Calculations with PET-OMAD-S in UPET are used to find the strain along [100] under uniaxial stress at which the uniaxial stress of BaSrTi2O6 (P4/mmm) equals -5.3 GPa within 0.7 GPa. The available settings are -2.4, -1.2, +1.2 and +2.4 %. No other setting can be run.

At +1.2 %, the first calculation gives 3.3 GPa. It is known that more stretching needs more tensile stress. Because the current value is too high, the next run used -1.2 % and obtained -3.4 GPa. The last two runs, joined by a straight line, point to about -1.9 %. At -2.4 %, the nearest available setting, the result is -7.1 GPa. Between the adjacent settings -2.4 % and -1.2 % the result crosses -5.3 GPa, but neither lands within the tolerance, so no available setting fits. The nearest result is -7.1 GPa, from -2.4 %. A straight line through both results meets the target at roughly -1.8 %.

Taken together, the runs form the sequence shown in the table below, from first to last.

| strain (%) | uniaxial stress (GPa) |
|---|---|
| 1.2 | 3.3 |
| -1.2 | -3.4 |
| -2.4 | -7.1 |